### Adjustment of thickness of a film with (11-20) faces to reach a set minimum direct gap for MgHgSe2 (R3m)

Calculations with r2SCAN in GPAW were used to find at which thickness of a film with (11-20) faces the minimum direct gap of MgHgSe2 (R3m) came to 1.54 eV, within 0.04 eV. Calculations could be carried out only at 4.3, 6.4, 8.6 and 10.7 Å.

Starting at 8.6 Å, the calculation returned 1.80 eV.

With the result too high and no direction yet known, the next run was placed at 6.4 Å. It gave 1.81 eV.

The last step had gone the wrong way, so the next run was made on the other side, at 10.7 Å. It gave 1.54 eV.

This met the tolerance, and the search stopped after three runs.

Each of the runs described above appears in the table below, in the order in which it was made.

| thickness (Å) | minimum direct gap (eV) |
|---|---|
| 8.6 | 1.80 |
| 6.4 | 1.81 |
| 10.7 | 1.54 |